The shear modulus of Ag5Hg4 (I4/mmm) was calculated with MACE 0.3.16 at the MACE-MPA-0 level for several values of the share of Ag replaced by Pd, until a value of 19.58 GPa was reached within 0.80 GPa. No runs are possible at settings other than 20, 60, 80 and 100 %.

At 80 %, a value of 23.85 GPa was obtained. A second run at 60 % was made to determine the direction, since the first value was too high. It yielded 20.02 GPa. This result agrees with the target within the tolerance, so that no further runs were required.